## Finding the pressure that gives Zr2SiGeO8 (Pmm2) the wanted lattice parameter b

Question: at which pressure does Zr2SiGeO8 (Pmm2) reach a lattice parameter b of 3.552 Å, to within 0.004 Å? The answer comes from PBE+D3(BJ) calculations run in VASP. Runs exist for 0, 0.5, 1 and 2 GPa and for no other settings.

Starting at 0 GPa, we get 3.590 Å.

The value so far is too high. Since pressure usually shortens the lattice parameters, the next setting to try is 0.5 GPa, which gives 3.577 Å.

Drawing a straight line through the last two results puts the target near 1.46 GPa. The nearest setting we can use is 1 GPa, with a result of 3.564 Å.

Right direction, too small a step. A run further along, at 2 GPa, comes out at 3.545 Å.

Neither 1 GPa nor 2 GPa gives a result within the tolerance, although the target of 3.552 Å lies between them and no setting sits in between. The best available is 2 GPa, which gives 3.545 Å. Drawing a straight line between the two results, the target would be reached at roughly 1.63 GPa.